Among 12 crystals that contain palladium, a crystal is sought whose maximum zone-centre phonon frequency without LO shift lies within 10.0 cm⁻¹ of 630.7 cm⁻¹. The maximum zone-centre phonon frequency without LO shift is obtained candidate by candidate from PET-MAD-S 1.6 calculations in UPET. The candidates and their volumes per atom, as known from earlier calculations, are summarised below.

```
candidate    structure  volume per atom (Å³)
LaPd2Sn         P4/mmm                21.445
Li2Pd           P6/mmm                13.644
Ag2AuPd           Pmm2                16.823
TiPd              Pmma                15.445
In3Au2Pd           R3m                22.182
AuPdSnSb          P3m1                21.905
Hf4PdPt3Ge4      P-43m                19.062
AlAg2Pd          F-43m                15.938
Co2PdPbO4         P2/m                11.379
Pd2Te2SeS           Pm                21.953
LaAl3Pd           I4mm                20.369
CuAuPdSn2         P3m1                18.923
```

Among crystals that contain palladium, earlier results indicate that a larger volume per atom mostly goes with a lower maximum zone-centre phonon frequency without LO shift. The selection of candidates is guided accordingly. The first candidate is Pd2Te2SeS, whose maximum zone-centre phonon frequency without LO shift comes out as 245.6 cm⁻¹. As the value is too low, the search moved to a smaller volume per atom, taking Li2Pd (13.644 Å³). The outcome was 475.9 cm⁻¹. The last result is too low, so a crystal with a smaller volume per atom was taken next: Co2PdPbO4, with a volume per atom of 11.379 Å³. It gave 624.2 cm⁻¹. The result matches the target of 630.7 cm⁻¹, so this is the crystal that was looked for.